Which of the 13 crystals that contain sulfur has a longitudinal speed of sound of 4.1 km/s, give or take 0.2 km/s? I checked one candidate at a time with PET-MAD-S 1.6 calculations in UPET.

For each candidate, the volume per atom is known from previous calculations:

```
candidate     structure  volume per atom (Å³)
Sn4Se7S              P1                31.159
Zn4TeSe2S            Pm                23.336
HfSiS            P4/nmm                16.561
TiTl2As2S6          P-3                24.844
NbRe3Te4S4          R3m                22.146
Hf4Te3SeS4          R3m                27.034
Na4Ag4Te2SeS       I4mm                23.249
Mg2Cd4Se3S3        P3m1                26.201
Li2CdSiS4         I-42m                20.464
CaMgS2           P4/mmm                20.594
GaInTeS2           Imm2                28.768
Cd2Hg2TeSeS2         Pm                28.916
Al2CS              R-3m                11.932
```

The guide here was a trend from earlier results for crystals that contain sulfur, in which a larger volume per atom mostly comes with a lower longitudinal speed of sound.

1. GaInTeS2 came first and gave 3.2 km/s.
2. The value was below the target. Going to a smaller volume per atom meant Mg2Cd4Se3S3, at 26.201 Å³, which gave 4.2 km/s.

The target is met by Mg2Cd4Se3S3, with 4.2 km/s, and the search needed two runs.